We have 12 films that contain silicon. We want one with an ionisation energy of 4.048 eV, give or take 0.200 eV. Each candidate is calculated in turn with revPBE in GPAW. The crystal structures were relaxed beforehand with PBE.

The band gap of every candidate is known from earlier calculations. Here they are.

\begin{tabular}{lrrr}
\hline
candidate & crystal structure & film & band gap (eV) \\
\hline
SiGeSn2(110) & C2/m & 12.2 Å, H-capped & 0.88 \\
Si3GeSn2C4(11-20) & P3m1 & 3.4 Å & 0.87 \\
Si4GeSn(100) & Imm2 & 8.1 Å, H-capped & 0.98 \\
MgSiO3(001) & C2/c & 9.9 Å & 3.00 \\
MgSiN2(100) & Pna2\_1 & 13.3 Å & 2.26 \\
TiSiC2(11-20) & P3m1 & 8.0 Å & 0.80 \\
Si2GeSn3(010) & Imm2 & 8.6 Å, H-capped & 0.29 \\
SiGeO4(100) & P-42\_1m & 8.7 Å & 2.84 \\
TiSiO4(010) & Cmmm & 12.7 Å & 1.19 \\
Si3N4(0001) & P6\_3/m & 5.9 Å & 2.27 \\
SiO2(110) & C222\_1 & 4.4 Å & 5.89 \\
TiPtSi(110) & half-Heusler & 10.4 Å & 0.16 \\
\hline
\end{tabular}

The trend holds within films that contain silicon. Earlier results link a larger band gap to a higher ionisation energy in most cases. So the band gap guides the choice. We calculate Si3N4(0001) first. Its ionisation energy is 5.814 eV. Above the target, so we move to a smaller band gap. Si2GeSn3(010) (0.29 eV) yields 4.090 eV. This is the crystal we wanted. No further candidates are needed.